## Matching a wanted electron affinity within single layers

We look for a crystal with an electron affinity of 5.682 eV, give or take 0.070 eV, among 16 single layers. Each candidate is calculated in turn with LDA in GPAW. The crystal structures had been relaxed with r2SCAN+D3(BJ) before these calculations.

The candidates and their band gap, as known from earlier calculations, are these:

```
candidate	band gap (eV)
GeSn2Se6	0.369
WMoSe4	1.479
Zr2Se3S	0.399
ZrHfS4	1.002
As	0.756
Al2GaTe3	1.686
InS	1.685
Hg4TeSO8	2.204
ZnPS3	2.074
Bi2Sb4Te9	0.727
AlSe	1.476
Bi2S3	0.956
ScAlCl6	3.686
Hf2TiSe3S3	0.159
Hf2Se3S	0.549
SrBiS2F	0.739
```

In single layers, as earlier results show, the electron affinity mostly decreases as the band gap becomes larger. This served as our guide in the search.

The search begins with InS. Its electron affinity is 4.723 eV. Too low, so we move to a smaller band gap. The candidate Hf2Se3S has 0.549 eV and gives 5.324 eV. To bring the value up, we take Hf2TiSe3S3, which has a smaller band gap (0.159 eV). This gives 5.661 eV. Since this crystal meets the target, we stop here.